Using PBE in SIESTA 5.4.2, we determine at which biaxial strain in the (001) plane the effective electron mass of SiO2 (C222_1) comes to 1.71 mₑ, within 0.03 mₑ. Calculations are available only at the following settings: -2, -1, 0, +1 and +2 %.

Run one is made at 0 %. It gives 1.52 mₑ.
Since the result is too low and a single run gives no direction, the next calculation is at +1 %. The result is 1.71 mₑ.
That result is close enough to the target of 1.71 mₑ, and no further runs are needed.